Searching crystals of three elements for a target density

The target is a density of 5.150 g/cm³, within 0.200 g/cm³. There are 14 crystals of three elements to choose from. Candidates are calculated one by one, using MS2 in VASP 6.6.1. The table below shows the known mean atomic mass of each candidate.

```
candidate         structure  mean atomic mass (u)
Hf3NbO8               P-4m2                 63.03
BaRh2P2              I4/mmm                 81.02
Pd2SiGe                P4mm                 78.39
Ga2SbP                P-4m2                 73.05
Pb2TeSe                  Pm                155.24
CsCdCl3    cubic perovskite                 70.33
TiGeO3                 Amm2                 33.70
SnSiO4               P6_3mc                 35.13
TaMoSi                P-62m                101.66
Mg2AlTl               F-43m                 69.99
BaFeO3     cubic perovskite                 48.23
SnPbSe2                R-3m                120.96
NaMgSb               P4/nmm                 56.35
BaMoO3     cubic perovskite                 56.26
```

Earlier results for crystals of three elements show a trend. Those with a higher mean atomic mass mostly have a higher density. This guides the choice. Start with BaRh2P2. The calculation gives 6.893 g/cm³. The result is above the target. A crystal with a lower mean atomic mass is needed. NaMgSb has a mean atomic mass of 56.35 u, and it gives 3.459 g/cm³. A straight line through the last two results puts the target at a mean atomic mass of about 68.50 u. Among the crystals left, Mg2AlTl comes nearest, at 69.99 u. It gives 5.267 g/cm³. The search ends here. This crystal is the one sought.